The question is which of 15 crystals of space group I-4m2 has an elastic constant C11 within 7 GPa of 343 GPa. MACE-MPA-0 calculations in MACE are done for one candidate at a time.

Values of the mean nearest-neighbour distance from earlier calculations are available for the candidates and are summarised below.

```
candidate	mean nearest-neighbour distance (Å)
Zr2HfSiO8	1.8546
Mg3Se2S	2.5443
MgHg4S5	2.5615
Fe2CoNi	2.4921
Al3Ga4BiAs6	2.5037
NiPtSi	2.3959
ScNbSi2O8	1.7204
MnFeNi2	2.5142
MnNi2Pd	2.6123
Al5SbAs4	2.4970
BaFeCoAs2	2.5377
Si2Ge3Pb	2.4811
AlIn2Sb3	2.7769
In2BAsP2	2.3597
Mg3Te2S	2.6683
```

Among crystals of space group I-4m2, a larger mean nearest-neighbour distance has mostly gone together with a lower elastic constant C11 in earlier results, and the choice was made accordingly. The first candidate is Mg3Se2S, with an elastic constant C11 of 82 GPa. Because the result is too low, ScNbSi2O8 is calculated next, as its mean nearest-neighbour distance of 1.7204 Å is smaller. It gives 339 GPa. The search ends here, as this crystal fits the target. In total, two runs were made.